# Finding a crystal with a chosen band gap among crystals of space group C2

Which of 12 crystals of space group C2 has a band gap of 3.9 eV, within 0.2 eV? To find out, I calculated the band gap with RPBE in VASP for one candidate after another. I took the crystal structures as relaxed with PBE and did not relax them again.

Each candidate is listed below with its mean atomic mass, known in advance.

```
candidate	mean atomic mass (u)
Si3SnO8	28
YScTa2O8	52
Al2Cu2Se3S	56
ZnHg2Te3	142
TiTaSi3Ge	64
SiGeO4	27
In2Cu2Se3S	78
CdHg2Te3	149
ZnCdHg4Te6	145
Ga2Cu2Se3S	67
Si3GeO8	24
TiSi3O8	22
```

Earlier results show that, among crystals of space group C2, a higher mean atomic mass mostly goes with a smaller band gap. This guided which candidate I tried next. The search began with Si3GeO8, which gave a band gap of 4.6 eV. Too high. I picked YScTa2O8 next, with a higher mean atomic mass of 52 u, and obtained 3.8 eV. This crystal is the one I was looking for, so the search ends here.